Using PBE in VASP, I searched for the share of K replaced by Na that gives KCuMoN2 (P-4m2) a density of 4.530 g/cm³, within 0.010 g/cm³. I can give results for 0, 25, 50, 75 and 100 % only, since these are the settings at which runs are possible.

My first run is at 0 % and yields 4.467 g/cm³.

The first run uses the setting at one end of the range and gives a value that is too low. Only settings on one side remain, so 50 % comes next. It gives 4.526 g/cm³.

With this, the search is done. The result is within the tolerance, and it took two runs.